Tuning the density of AlCuO2 (R-3m) by share of O replaced by S

The question is which share of O replaced by S gives AlCuO2 (R-3m) a density of 4.63 g/cm³, within 0.09 g/cm³. Runs at several settings with PBEsol in VASP answer it. For reference, the available settings are 0, 25, 50, 75 and 100 %, and no others.

A first run is made at 75 %. The result is 4.08 g/cm³. The value is below the target, and a single run cannot tell the direction, so we try 100 % next. The result is 3.52 g/cm³. The last two points define a straight line that meets the target at about 50 %. At 50 %, the closest available setting, the value is 4.44 g/cm³. Since the change was in the right direction but too small, we continue to 25 %, which yields 4.87 g/cm³. No setting meets the target of 4.63 g/cm³. The neighbouring settings 25 % and 50 % give results on either side of it, and both fall outside the tolerance. Of these, 50 % comes closest at 4.44 g/cm³. Interpolating linearly, the target would be reached at about 39 %.